The search covers 10 crystals of space group P4/mmm that contain selenium, with a target density of 4.78 g/cm³ and a tolerance of 0.07 g/cm³. The density of one candidate at a time is calculated with SevenNet-l3i5 in SevenNet.

The candidates and their known mean atomic mass are as follows.

```
candidate   mean atomic mass (u)
Cd2SeS                      84.0
Mg2ZnCdSe4                  67.8
CaZr2SnSe6                  81.5
Cd4Te2SeS                  102.0
BaSrSeO                     80.0
NaAgSe                      69.9
Hg4Te2SeS                  146.1
Ba2SnPbSe6                 107.4
Zn4Te2SeS                   78.5
Cd6TeSe2S3                  88.0
```

Earlier results for crystals of space group P4/mmm that contain selenium show that a higher mean atomic mass mostly comes with a higher density. This trend guides the choice of candidates.

First, Cd6TeSe2S3 is calculated. Its density is 6.27 g/cm³. Too high. Moving to a lower mean atomic mass, the next candidate is NaAgSe (69.9 u), with a result of 4.79 g/cm³. This crystal therefore meets the criterion, and the search stops after two runs.